### Finding the strain along [001] under uniaxial stress at which ZrNb5CN5 (P4mm) reaches a set uniaxial stress

This search concerns ZrNb5CN5 (P4mm): which strain along [001] under uniaxial stress gives a uniaxial stress of -6.208 GPa, within 0.500 GPa? Each run is a MACE-MPA-0 calculation in MACE. We can only run the calculations at -1.6, -0.8, +0.8 and +1.6 %.

The first run, at -0.8 %, gives -2.815 GPa.

The current value is too high. From physics, more stretching needs more tensile stress. That points us to -1.6 %, and the run gives -5.978 GPa. The run at -1.6 % gives -5.978 GPa, which meets the target of -6.208 GPa. The search ends here after two runs.